In this part I wanted to find out which of 12 crystals that contain zirconium has a density of states near the Fermi level of 0.143 states/eV per atom, within 0.020 states/eV per atom. I calculated the density of states near the Fermi level for one candidate at a time with optB88-vdW in SIESTA. For the geometry of each crystal I used structures relaxed earlier with PBE. The candidates and their known mean atomic mass are given in the following table.

```
candidate  structure  mean atomic mass (u)
Zr3CN2          Immm                    52
ZrMoN2          R-3m                    54
ZrSi            Pnma                    60
ZrTe            Pnma                   109
ZrSiGe          Fdd2                    64
Zr3BiN          Cmcm                    99
ZrHf2TiN4       P2/m                    69
Zr3Au          Pm-3n                   118
Ba2ZrRuO6      Fm-3m                    56
Zr2TiC3        P-3m1                    44
ZrInCuBi      P4/nmm                   120
Zr3AlN          Cmcm                    63
```

For crystals that contain zirconium, earlier results suggest that the density of states near the Fermi level is mostly higher when the mean atomic mass is higher. I used this rule to pick candidates. I began the search with ZrTe and obtained 0.405 states/eV per atom. To bring the result down, I went to ZrHf2TiN4, which has a lower mean atomic mass (69 u). Its result was 0.392 states/eV per atom. Because the result was too high, I looked for a lower mean atomic mass and chose Zr2TiC3 at 44 u. I got 0.151 states/eV per atom. This crystal matches the target of 0.143 states/eV per atom within the tolerance, which ended my search.